# Finding the biaxial strain in the (0001) plane that gives ZnGeN2 (R3m) a desired strain normal to the plane

The question addressed here is at which biaxial strain in the (0001) plane the strain normal to the plane of ZnGeN2 (R3m) reaches 0.86 %, within 0.09 %, and it is answered by PET-OMAD-S calculations in UPET. Calculations are available only at -1.6, -0.8, +0.8 and +1.6 %, so the answer can be given only in terms of these settings.

The first run, at +0.8 %, gives -0.41 %.

The present value is too low. Given that a crystal that is stretched in a plane usually gets thinner across it, the appropriate step is towards -1.6 %, and the run at that setting returned 0.88 %.

Since this agrees with the target of 0.86 % within the tolerance, no further runs are needed.

Interpolation between the calculated points places the setting for exactly 0.86 % at about -1.563 %.